The task is to determine the pressure that brings the volume per atom of LuCrO3 (Pnma) to 10.319 Å³ within 0.020 Å³. All runs use PBEsol in the unnamed code. Runs are available only at the following settings: 0, 3, 6 and 9 GPa.

The search starts at 6 GPa, which gives 10.175 Å³. The current value is too low. Since pressure lowers the volume per atom, the next run uses 3 GPa. It gives 10.308 Å³. The target of 10.319 Å³ is met within tolerance, and the search stops here.